## Looking among crystals that contain indium for a given band gap

Question: which of the 12 crystals that contain indium has a band gap of 0.58 eV, within 0.10 eV? I calculate the band gap with LDA in VASP, one candidate at a time.

From earlier calculations I already have the mean nearest-neighbour distance of each candidate:

| candidate | structure | mean nearest-neighbour distance (Å) |
|---|---|---|
| InCoCuPd | F-43m | 2.596 |
| In2SbAs | R3m | 2.662 |
| In3Ni2Ag | Cmmm | 2.615 |
| LaScAlInO6 | R3 | 1.987 |
| Ga7InP8 | P3m1 | 2.350 |
| GaIn2AsP2 | Imm2 | 2.417 |
| Al3InO6 | C2/m | 1.824 |
| Cs2InBiF6 | Fm-3m | 2.484 |
| GaIn3O6 | R3 | 2.030 |
| In2Cd3SiO8 | Cm | 2.003 |
| Al2Ga2InAs5 | R3m | 2.450 |
| AlGaInAs3 | Cm | 2.459 |

Among crystals that contain indium, a larger mean nearest-neighbour distance has mostly gone with a smaller band gap in earlier results, so I let the mean nearest-neighbour distance guide my choice.

1. For InCoCuPd, the first candidate, the band gap is 0.00 eV.
2. The result is too low. Next is Al2Ga2InAs5, with a mean nearest-neighbour distance of 2.450 Å, which is smaller. It gives 0.22 eV.
3. Too low. I switch to a smaller mean nearest-neighbour distance, choosing GaIn2AsP2 at 2.417 Å: 0.54 eV.

It matches 0.58 eV within the tolerance, so this is the crystal I wanted.